For SrSn2As2 (R-3m), find the biaxial strain in the (0001) plane that gives a strain normal to the plane of −0.782 %, to within 0.100 %. You compute each setting with revPBE+D3(BJ) in CP2K. Only the settings -1.6, -0.8, +0.8 and +1.6 % are available for runs.

The search begins at −0.8 %, which gives 0.699 %. So far the result is too high. We know that a crystal that is stretched in a plane usually gets thinner across it. This tells us which side to search, and the next run uses +0.8 %, which gives −0.716 %. This lies within the tolerance, so the search stops.